Finding the biaxial strain in the (001) plane that gives GeC (rock salt) a chosen density

Here the biaxial strain in the (001) plane serves as the setting to be tuned. The goal is a density of 6.614 g/cm³ for GeC (rock salt), within 0.020 g/cm³, as calculated with PBEsol in GPAW 26.7.0. The available runs cover the settings -3, -1.5, 0, +1.5 and +3 %. No other setting can be run.

At 0 %, the result is 6.862 g/cm³. It is known that stretching a crystal usually lowers its density. With the current value too high, this fixes the side on which the next setting lies. The run at +3 % gave 6.611 g/cm³. The result meets the target of 6.614 g/cm³ within the tolerance. No further run is needed, and the search ends after two runs. Between the runs, the value 6.614 g/cm³ is crossed at about +2.96 %, according to interpolation.